### A search among crystals that contain germanium for a prescribed formation energy

Using SevenNet 0.13.0 at the SevenNet-0 level, we calculate the formation energy of 13 crystals that contain germanium one at a time until a value of -1.5385 eV/atom, within 0.0900 eV/atom, is found. The table below gives the mean nearest-neighbour distance of each candidate, taken from previous calculations.

| candidate | structure | mean nearest-neighbour distance (Å) |
|---|---|---|
| Si4Ge3Sn | Pmm2 | 2.44 |
| GeSnS2O2 | Cmmm | 2.16 |
| CoNiGe2 | Pmc2_1 | 2.37 |
| SiGeO4 | Pc | 1.67 |
| Si5GeSn2 | Cmm2 | 2.44 |
| Co3IrSi3Ge | Pm | 2.33 |
| MgMnGe2N4 | Cm | 1.90 |
| SiGe5N8 | F-43m | 1.90 |
| Ge2SiN4 | P2_1/m | 1.79 |
| MgGeSe3 | R-3 | 2.60 |
| Ru4SiGe | P-6m2 | 2.49 |
| Si2GeO6 | C2 | 1.64 |
| ZnGe2O5 | P-1 | 1.83 |

The choice of candidates is guided by the observation, from earlier results for crystals that contain germanium, that a larger mean nearest-neighbour distance tends to coincide with a higher formation energy.

The initial calculation, for MgGeSe3, returns a formation energy of -0.5067 eV/atom.

Since the result lies above the target, the next candidate should have a smaller mean nearest-neighbour distance. The choice is GeSnS2O2 (2.16 Å), giving -0.7551 eV/atom.

The result is above the target, so ZnGe2O5, with a smaller mean nearest-neighbour distance of 1.83 Å, is calculated next and gives -1.5908 eV/atom.

This crystal thus satisfies the target, and the search ends after three runs in total.